Goal: find the strain along [010] under uniaxial stress at which the volume per atom of Si3Ge3SnC (Cm) reaches 20.112 Å³, within 0.020 Å³. Calculated with PBE in GPAW. Settings are limited to -1.5, -0.75, 0, +0.75 and +1.5 %. Other values cannot be run.

Run 1, at 0 %, gives 20.163 Å³. -1.5 % is next, because stretching a crystal usually gives it more volume and the value so far is too high. It gives 20.025 Å³. By a straight line through the last two points, the target lies at about -0.55 %. The run at -0.75 %, the closest setting available, gives 20.106 Å³. The result is within the tolerance. The search is finished after three runs.